Finding the biaxial strain in the (001) plane that gives Si2N2O (Cmc2_1) the wanted minimum direct gap

Calculations with VASP at the PBE level are employed to determine the biaxial strain in the (001) plane at which the minimum direct gap of Si2N2O (Cmc2_1) equals 4.99 eV within 0.01 eV. Because runs can be performed only at -0.5, 0, +0.5 and +1 %, the discussion that follows is confined to these settings.

A calculation at 0 % provides the starting value of 4.92 eV. This value is too low, and since a single run cannot show which direction to take, a second run is made at +0.5 %, giving 4.85 eV.

Drawing a straight line through the last two points suggests roughly -0.50 %, so the run is made at the nearest setting, -0.5 %, which yields 4.99 eV. Since this meets the target of 4.99 eV within the tolerance, the search ended here, having required three runs in all.